Target: a band gap of 2.524 eV, within 0.200 eV. Candidates: 10 sheets that contain chlorine. Method: r2SCAN+rVV10 in the unnamed plane-wave code, one calculation per candidate. Earlier calculations already give the mean nearest-neighbour distance of each candidate:

```
candidate             form  mean nearest-neighbour distance (Å)
CdNiCl4       single layer                                 2.45
CoCl2             3 layers                                 2.43
ZnCl2         single layer                                 2.45
CrClO         single layer                                 2.09
MgCl2         single layer                                 2.50
Cr2InFeCl4O4  single layer                                 2.14
VCrCl2O2      single layer                                 2.09
CrCl3             2 layers                                 2.35
Ti2BrN2Cl     single layer                                 2.17
MnNiCl4       single layer                                 2.43
```

Earlier results for sheets that contain chlorine show that those with a larger mean nearest-neighbour distance mostly have a larger band gap, which helps guide the choice. The first candidate is ZnCl2, with a band gap of 5.344 eV. Too high, so the next pick has a smaller mean nearest-neighbour distance. That is Ti2BrN2Cl, at 2.17 Å, and it comes out at 0.892 eV. Below target. Next is CrCl3, chosen for its larger mean nearest-neighbour distance (2.35 Å), and it gives 2.508 eV. This is the crystal we were looking for, found after three runs.